Locating a chosen minimum direct gap among crystals of space group R-3m that contain nitrogen

Which of 10 crystals of space group R-3m that contain nitrogen reaches a minimum direct gap of 1.446 eV, within 0.030 eV? We answer by computing candidates in turn with AM05 in VASP.

For guidance, the known mean atomic mass of each candidate appears below.

```
candidate	mean atomic mass (u)
Y4GaN5	49.5
Sc3GaN4	32.6
ScInN2	46.9
Sc4GaN5	32.0
Sc3InN4	38.2
Y2Ga3N5	45.7
Y2In3N5	59.2
CaCN2	20.0
GaIn4N5	59.9
Y3GaN4	49.1
```

Earlier results for crystals of space group R-3m that contain nitrogen show that a higher mean atomic mass mostly goes with a smaller minimum direct gap. This trend guides the choice of candidates.

The first candidate is Y3GaN4. Its minimum direct gap comes out as 1.289 eV.

The result undershoots. A lower mean atomic mass should help, so we take ScInN2 (46.9 u). It returns 1.446 eV.

This crystal is therefore the one sought, and the search ends.